Which pressure gives BeO (wurtzite) a bulk modulus of 235.35 GPa, to within 4.00 GPa? We find out by calculating with PBEsol in Quantum ESPRESSO. Here the calculations cover 0, 5, 10 and 20 GPa and no other settings.

Running first at 20 GPa, we get 291.75 GPa. Starting at an end of the range, we get a value that is too high. That leaves one direction to search in. 5 GPa comes next and gives 237.73 GPa. That falls inside the tolerance around the target, and we are done after two runs.